The question is which of 10 crystals of space group C2/m has a band gap equal to 3.98 eV to within 0.20 eV. Candidates are calculated one after another with PBE+D3(BJ), using Quantum ESPRESSO.

Known values of mean atomic mass for all candidates:

| candidate | mean atomic mass (u) |
|---|---|
| InBiSe3 | 112 |
| CaMgCl4 | 34 |
| InSb2S4Cl | 65 |
| CdAsTe3 | 114 |
| MgZnBr4 | 68 |
| MgCdCl4 | 46 |
| GaCuBr4 | 75 |
| ZnSe3N | 63 |
| In4Se3S | 91 |
| ZnTe3N | 92 |

Among crystals of space group C2/m, a higher mean atomic mass has mostly gone with a smaller band gap in earlier results. The next candidate is chosen on this basis. Run 1, CaMgCl4: 5.06 eV. To lower the result, MgCdCl4 is chosen, whose mean atomic mass is higher (46 u). Its value is 3.93 eV. The search is complete: the crystal sought has been identified after two runs.